### Tuning the lattice parameter b of TaPtIrW (Pmm2) by pressure

At which pressure does the lattice parameter b of TaPtIrW (Pmm2) come to 4.527 Å, within 0.003 Å? Calculations with r2SCAN in VASP 6.6.1 answer this. Runs are available only at the following settings: 0, 4, 8 and 12 GPa.

The search starts at 0 GPa, which gives 4.547 Å.

So far the result is too high. It is known that pressure usually shortens the lattice parameters, which points the search toward 8 GPa. That run gives 4.512 Å.

A linear estimate from the last two runs points to about 4.6 GPa. The run is made at 4 GPa, the nearest available setting, and yields 4.529 Å.

The result lies within the tolerance, and the search is finished.